Which of 13 crystals that contain rubidium has a minimum direct gap of 4.12 eV, within 0.20 eV? I calculate the minimum direct gap with HSE06@PBE in GPAW 26.7.0, one candidate at a time. I took the structures from an earlier relaxation with PBE.

The candidates and their known mean atomic mass are as follows.

```
candidate     structure  mean atomic mass (u)
RbKMg2F6          Fm-3m                 28.72
RbIO3               R3m                 52.07
RbCa2Nb3O10      P4/mmm                 37.77
Cs2RbInF6         Fm-3m                 58.01
RbAgO            I4/mmm                 69.78
RbPb2PBr2         P-6m2                115.11
Rb4SeS4           P-43m                 61.01
CsRbCd2F6         Fm-3m                 55.72
CsRbPtBr3Cl3        R3m                 84.39
Cs4RbI3Br2       P4/mmm                115.76
RbLuS2             R-3m                 81.14
CsRbSn2Cl6       P4/mmm                 66.85
RbKZn2F6          Fm-3m                 36.93
```

In earlier results for crystals that contain rubidium, the minimum direct gap mostly went down when the mean atomic mass went up. This guides the search.

The search begins with RbKZn2F6. Its minimum direct gap is 6.10 eV. Above the target. A crystal with a higher mean atomic mass comes next, Cs2RbInF6 with 58.01 u, giving 7.61 eV. With Cs2RbInF6 the result went the wrong way, which shows that the mean atomic mass is not the only factor. I carry on. A higher mean atomic mass is sought because the last value is too high. The candidate CsRbPtBr3Cl3 (84.39 u) is taken and gives 2.84 eV. Drawing a straight line through the last two points, I expect the target near a mean atomic mass of 77.31 u. I take RbLuS2, at 81.14 u the nearest one left, and get 4.17 eV. That matches the target of 4.12 eV within the tolerance, and I stop after four runs.